Locating the pressure at which BaF2 (fluorite) reaches a set lattice parameter a

Target: a lattice parameter a of 6.022 Å for BaF2 (fluorite), give or take 0.010 Å. The setting to find is the pressure. Calculations are done with PBEsol+D3(BJ) in VASP 6.6.1. The available settings are 0, 2.5, 5, 7.5 and 10 GPa. There are no runs at any other setting.

The first run is at 0 GPa and gives 6.090 Å. Current value: too high. The physics says that pressure usually shortens the lattice parameters, so the next setting is 5 GPa, and it yields 5.960 Å. On a straight line through the last two results, the target sits at about 2.6 GPa. At 2.5 GPa, the nearest setting, we get 6.020 Å. Inside the tolerance. The search finishes after three runs.

The table below repeats each run from the text above, in chronological order.

\begin{tabular}{lr}
\hline
pressure (GPa) & a (Å) \\
\hline
0 & 6.090 \\
5 & 5.960 \\
2.5 & 6.020 \\
\hline
\end{tabular}